I wanted to find the biaxial strain in the (001) plane at which SiGeSn (C2/m) has a volume per atom of 26.026 Å³ (tolerance 0.020 Å³), so I ran SevenNet 0.13.0 with SevenNet-l3i5 at several settings. Of all the settings, only -0.5, 0, +0.5 and +1 % are open to me for runs.

The first calculation was at 0 %. It came out at 25.787 Å³. The value so far was too low. Since stretching a crystal usually gives it more volume, I knew which side to go to, and the next run at +1 % gave 26.039 Å³. This is close enough to 26.026 Å³, and the search ended with that run. Exactly 26.026 Å³ should be reached near +0.948 %, interpolating between the results.